**Screening crystals that contain nitrogen for a target bulk modulus**

Among 11 crystals that contain nitrogen, which one has a bulk modulus of 61.76 GPa, to within 6.00 GPa? Candidates are calculated one after the other with PET-OMAD-S+D3(BJ) in UPET.

The following table gives the volume per atom of each candidate, taken from previous calculations.

```
candidate,structure,volume per atom (Å³)
GaB5N6,P-62m,9.36
AlN,rock salt,8.10
Al2Ga4P3N3,C222,14.66
ZrTiN2Cl2,P2/m,15.15
Zn6AlGa2BN8,P1,12.93
ZnSiN2,R-3m,8.33
Ti3Si3N8,P-6,11.86
AlN,NiAs type,8.30
Sc2Al3InN6,P-3m1,9.72
Sc2Al3GaN6,Amm2,9.33
Si3Ge2SnN8,Pm,11.73
```

The selection of candidates is guided by earlier results for crystals that contain nitrogen, in which a larger volume per atom mostly goes with a lower bulk modulus.

1. The first calculation is carried out for Si3Ge2SnN8 and yields a bulk modulus of 148.21 GPa.
2. Being above the target, this result points to a crystal with a larger volume per atom. Al2Ga4P3N3, whose volume per atom is 14.66 Å³, gives 125.57 GPa.
3. The target has been exceeded, which calls for a larger volume per atom. The next candidate is ZrTiN2Cl2, with 15.15 Å³, and the result is 65.08 GPa.

This crystal meets the criterion, and no further candidates need to be examined.